Adjustment of shear strain between [0001] and [1-100] to set the mean nearest-neighbour distance of Co8Si7Ge (R3)

At which shear strain between [0001] and [1-100] does the mean nearest-neighbour distance of Co8Si7Ge (R3) come to 2.284 Å, within 0.001 Å? Runs with PBEsol in VASP were made to find out. Only the settings 0, +1.8, +3.6 and +5.4 % were available for the runs.

The search began at 0 %, which gave 2.300 Å. With the first run already at the end of the available settings and its result too high, only one side was left to search. The run at +1.8 % followed and gave 2.297 Å.

The last step had gone the right way but not far enough, so the next run was made further on, at +3.6 %. It gave 2.292 Å. The last two runs, joined by a straight line, met the target near +6.5 %. The next run used +5.4 %, as near as was available, and gave 2.284 Å. This was within the tolerance, and the search ended after four runs.